Task: among 13 crystals of space group Pm, find one with an effective electron mass of 0.411 mₑ (tolerance 0.010 mₑ). Method: PBE, in GPAW 26.7.0, one candidate per run.

The table lists the band gap of each candidate as obtained in earlier calculations.

| candidate | band gap (eV) |
|---|---|
| Na2SbH2I | 0.46 |
| BiSb3Te4Se2 | 0.42 |
| MgZnCd2Te3Se | 0.91 |
| KNaH2S2 | 2.88 |
| Zn2Pb2Se3S | 0.38 |
| AlGa2BAs4 | 0.49 |
| Zn8Te5Se2S | 0.56 |
| Mg3Zn5Se7S | 1.61 |
| Hf2GeN4 | 1.32 |
| K4Si7Sn5P12 | 1.18 |
| In2SiGeO7 | 1.69 |
| WSiO5 | 2.53 |
| MgZn2CdSe4 | 1.10 |

Among crystals of space group Pm, a larger band gap has mostly gone with a larger effective electron mass in earlier results. The choice of candidate follows this trend.

First, Zn8Te5Se2S. Result: 0.091 mₑ.

Since the last result is too low, the next candidate has a larger band gap: MgZnCd2Te3Se, at 0.91 eV, giving 0.093 mₑ.

Too low. Next candidate, larger in band gap: Hf2GeN4 (1.32 eV), with 0.414 mₑ.

The target is 0.411 mₑ, and this crystal meets it. Total: three runs.